## Selecting one of the crystals of space group P1 by its formation energy

Among 11 crystals of space group P1, I searched for one whose formation energy equals -0.418 eV/atom to within 0.060 eV/atom, using PBEsol calculations in VASP 6.6.1, one candidate at a time. Earlier calculations provide the volume per atom for each candidate, as listed in the following table.

```
candidate	volume per atom (Å³)
Hg2GeSnAs3P	25.9
Li6Sb2Se3S3	20.8
Mg2Ag4Ge2Te7S	29.6
Sc2GeTe2Se2	25.4
LaYSiGeO7	14.1
Mg4HfSi2SnN8	12.2
Al6Ga4In2As3P9	21.7
BaSrCd2As4O14	14.2
SiGe3As4O2	20.7
HfV3Se8	20.0
Mg3ZnSi4As8	23.0
```

I picked the next candidate using a trend seen in earlier results for crystals of space group P1, where those with a larger volume per atom mostly also have a higher formation energy.

The formation energy of Mg4HfSi2SnN8, the first candidate, is -1.116 eV/atom.

To raise the result, I turned to BaSrCd2As4O14, which has a larger volume per atom of 14.2 Å³. Its result is -1.728 eV/atom.

The result of BaSrCd2As4O14 departs from the expected trend and moves away from the target, so more than the volume per atom is involved. The search went on. Since the result falls short of the target, the next candidate has a larger volume per atom. I took Mg3ZnSi4As8 (23.0 Å³) and obtained -0.245 eV/atom.

A straight line through the last two results puts the target at a volume per atom of about 22.0 Å³. Of the remaining candidates, Al6Ga4In2As3P9 comes nearest (21.7 Å³), and it gives -0.409 eV/atom.

With this result, the crystal meets the target value -0.418 eV/atom, and no further candidates were needed.